Screening crystals that contain magnesium for a given effective electron mass

This section identifies which of 9 crystals that contain magnesium reaches an effective electron mass of 0.415 mₑ to within 0.010 mₑ. Each candidate is calculated in turn with LDA in CP2K. The following table lists the band gap of the candidates, taken from earlier calculations.

| candidate | band gap (eV) |
|---|---|
| MgSn3O4 (Amm2) | 0.67 |
| MgZnSe2 (Pmc2_1) | 1.68 |
| MgScGaO4 (R3m) | 3.25 |
| CsKMgSe2 (P-4m2) | 1.42 |
| MgS (rock salt) | 2.48 |
| MgSe2 (Pa-3) | 1.52 |
| Mg4SiSnO8 (F-43m) | 3.50 |
| Mg3ZnSe4 (R-3m) | 0.64 |
| Mg2TiSiO6 (R3) | 3.50 |

Earlier results for crystals that contain magnesium show that those with a larger band gap mostly have a larger effective electron mass. This guides the choice of candidates. For MgS, the first candidate, the effective electron mass comes out as 0.325 mₑ. To raise the result, we select MgScGaO4, with a larger band gap of 3.25 eV. Its value is 0.415 mₑ. It is the crystal that was looked for, and the search ends here.